How a crystal with a target elastic constant C33 is picked out from crystals of space group P-6m2 that contain selenium

Here it is shown how one of 8 crystals of space group P-6m2 that contain selenium can be found with an elastic constant C33 within 3.00 GPa of 92.20 GPa. Each calculation is made with PBEsol in Quantum ESPRESSO 7.5 and covers a single candidate.

The table below gives the volume per atom for each candidate, as obtained in earlier calculations.

```
candidate,volume per atom (Å³)
Ba3SeS2,32.915
Sr3Te2Se,34.127
Ba3Te2Se,39.623
Y2Se2S,28.919
Pb3Te2Se,31.888
Ca3Te2Se,29.445
Ca3SeS2,23.473
YHSe,15.989
```

The choice of candidates can be guided by earlier results for crystals of space group P-6m2 that contain selenium. In those, the elastic constant C33 was mostly lower when the volume per atom was larger.

The first candidate is YHSe, for which an elastic constant C33 of 191.72 GPa is obtained.

The value is too high. The next candidate is therefore Pb3Te2Se, whose volume per atom of 31.888 Å³ is larger, and 83.65 GPa is found for it.

The next candidate is chosen with a straight line through the last two results, which meets the target at a volume per atom of about 30.630 Å³. This is closest to Ca3Te2Se (29.445 Å³), which gives 92.23 GPa.

With this crystal the target is reached, so no further candidates need to be calculated.